Si5Ge3 (P3m1): setting the mean nearest-neighbour distance by biaxial strain in the (0001) plane

The goal is the biaxial strain in the (0001) plane at which Si5Ge3 (P3m1) has a mean nearest-neighbour distance of 2.36 Å, to within 0.01 Å. Runs use MACE-MPA-0 in MACE. Settings available for runs: -3, -2, -1 and 0 %. Intermediate values are not covered.

A first run at 0 % yields 2.40 Å. The value so far is too high. Since stretching a crystal usually moves its atoms apart, the next setting is −1 %, which gives 2.39 Å. This moves toward the target without reaching it. Going on to −2 % gives 2.38 Å. Not far enough yet. Going further, to −3 %, gives 2.36 Å. The result lies within the tolerance, and the search ends after four runs.

For reference, the runs described above are listed here in order of execution.

| strain (%) | mean nearest-neighbour distance (Å) |
|---|---|
| 0 | 2.40 |
| −1 | 2.39 |
| −2 | 2.38 |
| −3 | 2.36 |